On the dependence of the band gap of ZnTe (P6_422) on biaxial strain in the (11-20) plane

This section determines the biaxial strain in the (11-20) plane at which ZnTe (P6_422) attains a band gap of 0.363 eV, within 0.007 eV, using PBEsol calculations carried out in GPAW. Calculations are available at -3.6, -2.4, -1.2 and 0 % and at no other settings.

The search opens with a run at 0 %, which gives 0.494 eV.

Too high a value from the first run, made at the end of the available range, leaves only one direction open. The next run therefore uses -1.2 % and gives 0.469 eV.

Moving the same way as before, but further, the next run at -3.6 % gives 0.359 eV.

Since this falls within the tolerance, the search is complete.

Exactly 0.363 eV would, by interpolation, correspond to roughly -3.51 %.

The complete sequence of runs, as carried out, is summarised in the following table.

| strain (%) | band gap (eV) |
|---|---|
| 0 | 0.494 |
| -1.2 | 0.469 |
| -3.6 | 0.359 |